Using GPAW with PBE, runs at several values of the biaxial strain in the (110) plane are made until the Fermi velocity of GeSn (I-4m2) is within 0.020 ×10⁵ m/s of 12.378 ×10⁵ m/s. Runs are available only at the following settings: -1, -0.5, 0, +0.5 and +1 %.

At −0.5 %, the starting point, the result is 12.303 ×10⁵ m/s. That is too low. One run does not show which way to go, so a second run follows at −1 %. It gives 12.381 ×10⁵ m/s. This result is close enough to the target of 12.378 ×10⁵ m/s, and the search stops after two runs.